Search among crystals of space group Immm that contain platinum for a target density of states near the Fermi level

The question was which of 9 crystals of space group Immm that contain platinum has a density of states near the Fermi level of 0.38 states/eV per atom, within 0.07 states/eV per atom. We calculated the density of states near the Fermi level for one candidate at a time with PBE in GPAW. The mean atomic mass was already known for every candidate and is listed below.

| candidate | mean atomic mass (u) |
|---|---|
| VPt2 | 147 |
| Pt2Os | 193 |
| CoPt2Si6 | 69 |
| Co2PtSi6 | 53 |
| Pt2Rh | 164 |
| Cu4Pt | 90 |
| Cu2Pt | 107 |
| Pt2Ru | 164 |
| Pd3Pt2 | 142 |

Among crystals of space group Immm that contain platinum, a higher mean atomic mass had mostly gone with a higher density of states near the Fermi level in earlier results, and we chose candidates accordingly.

1. The first candidate was Co2PtSi6, and its density of states near the Fermi level came out as 0.28 states/eV per atom.
2. This was too low, so a crystal with a higher mean atomic mass came next: CoPt2Si6, whose mean atomic mass is 69 u. It gave 0.18 states/eV per atom.
3. The result for CoPt2Si6 moved away from the target, against the rule of thumb, so the mean atomic mass was not all that counted. The search went on. Since the result was too low, we chose Cu4Pt, with a higher mean atomic mass (90 u). Its result was 0.37 states/eV per atom.

This crystal met 0.38 states/eV per atom, which ended the search after three runs.